Using Quantum ESPRESSO with PBEsol, I searched for the biaxial strain in the (110) plane at which the volume per atom of ZrV2 (cubic Laves) comes to 15.928 Å³, within 0.005 Å³. Calculations were possible at -1, -0.5, 0, +0.5 and +1 %, and at no other settings.

First run at 0 %: 15.904 Å³. Stretching a crystal usually gives it more volume. Given that the value is too low, +1 % is the sensible next setting, and it gives 15.954 Å³.

A linear estimate gives about +0.48 %. The closest available setting is +0.5 %, with 15.926 Å³. This one is inside the tolerance, and the search ends with three runs.